### A chosen ionisation energy sought among films with (0001) faces

For 12 films with (0001) faces, the aim was to find one with an ionisation energy of 5.3 eV, within 0.2 eV. The ionisation energy was obtained one candidate at a time, with PBEsol in Quantum ESPRESSO.

Earlier calculations have already provided the band gap of every candidate. These values are listed here:

<table>
<tr><th>candidate</th><th>crystal structure</th><th>film</th><th>band gap (eV)</th></tr>
<tr><td>ZnSnO3(0001)</td><td>R-3</td><td>14.0 Å</td><td>1.854</td></tr>
<tr><td>ScInO3(0001)</td><td>R-3</td><td>9.6 Å</td><td>2.963</td></tr>
<tr><td>Rb3Sb(0001)</td><td>P6_3/mmc</td><td>11.1 Å</td><td>0.286</td></tr>
<tr><td>TiZnO3(0001)</td><td>R-3</td><td>4.6 Å</td><td>2.824</td></tr>
<tr><td>Ba9Al2GaN9(0001)</td><td>–</td><td>8 Å, Al at the surface</td><td>0.635</td></tr>
<tr><td>Cu3AuO2(0001)</td><td>R-3m</td><td>8.7 Å</td><td>0.296</td></tr>
<tr><td>B6As(0001)</td><td>R-3m</td><td>7.9 Å</td><td>1.301</td></tr>
<tr><td>InCu3O2(0001)</td><td>R-3m</td><td>13.1 Å</td><td>0.233</td></tr>
<tr><td>Ga3NO3(0001)</td><td>P6_3/m</td><td>7.8 Å</td><td>0.736</td></tr>
<tr><td>CdSnO3(0001)</td><td>R-3</td><td>15.0 Å</td><td>1.447</td></tr>
<tr><td>LiNbO3(0001)</td><td>R-3</td><td>14.2 Å</td><td>3.985</td></tr>
<tr><td>GeO2(0001)</td><td>P3_121</td><td>9.5 Å</td><td>3.523</td></tr>
</table>

In the search, use was made of earlier results for films with (0001) faces, which show that a higher ionisation energy is mostly found together with a larger band gap.

The first calculation was done for Ba9Al2GaN9(0001) and gave an ionisation energy of 2.9 eV. Too low, so the search moved to a larger band gap, choosing ScInO3(0001) at 2.963 eV. It gave 6.5 eV. From a straight line through the last two results, a band gap of about 2.187 eV would be needed. ZnSnO3(0001), with 1.854 eV, is the closest of those left and gave 7.0 eV. For ZnSnO3(0001), the result went the wrong way, which shows that the band gap does not decide everything. The search was continued from there. To bring the result down, Ga3NO3(0001) was taken next, as its band gap of 0.736 eV is smaller. It gave 5.4 eV. With this value the target of 5.3 eV is reached within the tolerance, and this crystal was taken as the answer after four runs.